### Choosing the biaxial strain in the (0001) plane that gives Ta2C (CdI2 type) its target mean nearest-neighbour distance

Problem: at which biaxial strain in the (0001) plane does the mean nearest-neighbour distance of Ta2C (CdI2 type) reach 2.183 Å, to within 0.002 Å? This is answered by calculations with RPBE in VASP 6.6.1. The available settings are -3.6, -2.4, -1.2 and 0 %. Runs cannot be performed anywhere else.

We start at 0 % and obtain 2.206 Å. The value so far is too high. Since stretching a crystal usually moves its atoms apart, the next setting to try is -2.4 %, which gives 2.184 Å. This is within the tolerance of the target, so the search ends here.